**Choice of pressure for a target lattice parameter a in ZrHfNb2Si4 (Pmmm)**

The pressure at which the lattice parameter a of ZrHfNb2Si4 (Pmmm) equals 3.6632 Å, to within 0.0030 Å, is found by calculations in UPET with PET-OMat-S. Runs can be carried out at 0, 3, 6 and 9 GPa and at no other setting.

At 0 GPa, the first run yields 3.7211 Å. With the value too high, the next setting is chosen on the side indicated by physics: pressure usually shortens the lattice parameters. This gives 3 GPa, with the result 3.6984 Å. The linear estimate from the last two runs is about 7.7 GPa. The next run is at the nearest setting, 9 GPa, and gives 3.6621 Å. The tolerance is met, so no further run is needed.